This section finds the thickness of a film with (100) faces at which the density of states near the Fermi level of Si3GeC2 (I-4m2) comes to 0.300 states/eV per atom, within 0.009 states/eV per atom, using calculations with LDA in CP2K. The crystal structures had been relaxed with PBEsol before these calculations. Calculations are available only at 4.9, 6.5, 8.2 and 9.8 Å.

The calculation at 9.8 Å, the first in the series, gives 0.126 states/eV per atom. The search began at the end of the range of settings, where the result came out too low. This leaves settings on one side only. With 8.2 Å the calculation gives 0.181 states/eV per atom.

Going further in the same direction, the next run is at 4.9 Å, which gives 0.300 states/eV per atom. The result is within the tolerance, and with that the search is complete after three runs.